Problem: find the share of Cu replaced by Ag for which the volume per atom of Mg3Cu5 (C222) is 13.75 Å³, within 0.20 Å³. Method: calculations with PET-OMAD-S, carried out in UPET 0.3.1. Keep in mind that the crystal can be computed at 0, 40, 60, 80 and 100 % only.

The search begins with a run at 100 %, which gives 17.29 Å³. Next comes 80 %, which gives 16.60 Å³. It is chosen because the first run, made at the extreme setting, gave a value that was too high, so only settings on the opposite side are left to try. Since the last step helped but fell short, the next run goes further, to 60 %, and gives 15.93 Å³. The result improved without reaching the target. Continuing in the same direction to 0 % yields 13.83 Å³. This meets the target of 13.75 Å³ within the tolerance, and the search ends.